This search covers 12 crystals of space group Pnma that contain oxygen. The target is a volume per atom of 13.849 Å³, within 0.200 Å³. SevenNet-0 calculations in SevenNet 0.13.0 are run for one candidate at a time. Each candidate's mean atomic mass is already known. The table below shows these values.

| candidate | mean atomic mass (u) |
|---|---|
| LiCdPO4 | 30.62 |
| HfPbO3 | 86.74 |
| Ga2SiO5 | 30.94 |
| SrZnO2 | 46.25 |
| GaHO2 | 25.68 |
| YTiO3 | 36.95 |
| Al2SiO5 | 20.26 |
| SrHfO3 | 62.82 |
| ZnSiO3 | 28.29 |
| In2SiO5 | 42.21 |
| CrHO2 | 21.25 |
| MgTiO3 | 24.03 |

Earlier results for crystals of space group Pnma that contain oxygen show that those with a higher mean atomic mass mostly have a larger volume per atom. This trend guides the choice of candidates.

First, GaHO2 is calculated. The result is 8.512 Å³.

The target is higher than this result. A candidate with a higher mean atomic mass is therefore chosen. SrHfO3, at 62.82 u, gives 13.884 Å³.

This is the crystal that was looked for. No further candidates need to be checked.